# Adjusting biaxial strain in the (001) plane to reach a target density of states near the Fermi level for Co2NiPt (C2/m)

We sought the biaxial strain in the (001) plane at which the density of states near the Fermi level of Co2NiPt (C2/m) reaches 1.13 states/eV per atom, within 0.01 states/eV per atom, using PBEsol calculations in GPAW. Runs are available at 0, +1.2, +2.4 and +3.6 % and at no other settings.

At 0 %, the calculated value is 1.04 states/eV per atom. Since the first run was made at an extreme setting and the value obtained was too low, the remaining settings all lie on one side. Of these, +1.2 % is the next, and it gives 1.08 states/eV per atom. From the last two runs, a linear estimate puts the target at approximately +2.7 %. At +2.4 %, the closest available setting, the value is 1.13 states/eV per atom. This meets the target within the tolerance, and the search is therefore complete.